Calculations with vdW-DF-C09 in SIESTA, done for one candidate at a time, are used to find which of 12 crystals of three elements has a volume per atom of 23.326 Å³, within 0.500 Å³. Below, each candidate appears with its known mean atomic mass.

| candidate | structure | mean atomic mass (u) |
|---|---|---|
| CdSn3S4 | C2/m | 74.60 |
| Ti3Fe3Sn2 | P-6m2 | 68.57 |
| BaMoO3 | cubic perovskite | 56.26 |
| CdGeP2 | I-42d | 61.75 |
| CdSnS2 | P4/mmm | 73.81 |
| MgZn2O3 | P3m1 | 33.84 |
| CaCO3 | R-3c | 20.02 |
| SrHfO3 | cubic perovskite | 62.82 |
| GaAgO2 | P4/mmm | 52.40 |
| Cu5SeS4 | R3m | 52.49 |
| Mg2TeS | P3m1 | 52.07 |
| ScAlO3 | R3c | 23.99 |

Among crystals of three elements, a higher mean atomic mass has mostly gone with a larger volume per atom in earlier results, and the search uses this as a guide.

First comes SrHfO3, whose volume per atom comes out as 13.839 Å³.

With the value below the target, CdSn3S4 is tried next for its higher mean atomic mass of 74.60 u. The result is 23.477 Å³.

The target of 23.326 Å³ is met within the tolerance by this crystal, and no further candidates are needed.